This search looked for a crystal among 11 crystals that contain cobalt whose formation energy was -0.366 eV/atom to within 0.020 eV/atom. Each candidate was calculated separately with PBE in the unnamed code. Values of mean nearest-neighbour distance for each candidate, taken from earlier calculations, were as follows.

| candidate | structure | mean nearest-neighbour distance (Å) |
|---|---|---|
| V2MnCoBi2 | R3m | 2.4991 |
| Ti2CoSi | F-43m | 2.6069 |
| FeCoB2 | Cc | 1.9633 |
| FeCoNiPd | R3m | 2.5199 |
| Co2PdPtSi2Ge2 | Pm | 2.3600 |
| Co2Ni2SiGe3 | P1 | 2.3259 |
| FeCoPt2 | F-43m | 2.6396 |
| MnFe2CoNi2Pt2 | C2/m | 2.6145 |
| Co3RuSi3Ge | R3 | 2.3463 |
| Ti3Co3SiGe2 | P-62c | 2.4315 |
| Ti4CoPt3Si8 | Pm | 2.4330 |

For crystals that contain cobalt, earlier results indicated that formation energy mostly rose with mean nearest-neighbour distance, with a larger mean nearest-neighbour distance giving a higher formation energy. Candidates were chosen accordingly.

Starting with Co2Ni2SiGe3, the result was -0.328 eV/atom.

Since the last result exceeded the target, FeCoB2 was tried next, as its mean nearest-neighbour distance of 1.9633 Å was smaller. It gave -0.361 eV/atom.

This crystal met the tolerance, and the search ended with it. In total, two runs were made.